Here is a search problem. For RbKAl2H8 (Cmmm), at which share of Al replaced by Ga does the lattice parameter b come to 7.47 Å within 0.02 Å? The runs use PBEsol in GPAW. Only the settings 0, 25, 50, 75 and 100 % are open to us, so we work with these.

Run one is at 0 % and yields 7.12 Å.
We began at one end of the range and got a value below the target. The search can only continue in one direction now. Trying 25 % gives 7.20 Å.
Still short of the target after a step in the right direction. We try 50 %, further on, and get 7.28 Å.
That step helped but fell short. Going on to 75 % gives 7.39 Å.
The last two runs define a straight line that meets the target at around 93 %. At 100 %, the closest setting, we get 7.46 Å.
That is within the tolerance of the target, so no further runs are needed.